Suppose we need Ga2HgSe4 (I-4) with a band gap of 1.338 eV, within 0.006 eV. Which biaxial strain in the (110) plane achieves this? Calculations with r2SCAN in GPAW 26.7.0 will tell. Calculations are available only at the following settings: -3, -2, -1 and 0 %.

The first run, at 0 %, gives 1.451 eV. Our first choice was an extreme setting, and it produced a value that is too high. Only one side of the range is left to search. Running -2 % gives 1.396 eV. The direction was right, the distance too short. Going on to -3 % yields 1.335 eV. Here the result meets the target within the tolerance, and the search is complete after three runs.

For reference, all runs from this exercise are collected here in the order they were carried out.

| strain (%) | band gap (eV) |
|---|---|
| 0 | 1.451 |
| -2 | 1.396 |
| -3 | 1.335 |